**The mean nearest-neighbour distance of LaS (rock salt) as a function of share of La replaced by Y**

For LaS (rock salt), the share of La replaced by Y is sought at which the mean nearest-neighbour distance equals 2.94 Å within a tolerance of 0.01 Å. The mean nearest-neighbour distance is calculated with PBE using Quantum ESPRESSO 7.5. Calculations are available only at 0, 33.3, 66.7 and 100 %.

The search begins at 33.3 %, where the result is 2.84 Å. Since the result falls short of the target and the direction of the dependence is not yet known, a further run follows at 100 %. The result there is 2.76 Å.

The last step moved the value away from the target. The next run is therefore made on the other side, at 0 %, and gives 2.94 Å. The result meets the target of 2.94 Å within the tolerance, so the search stops after three runs.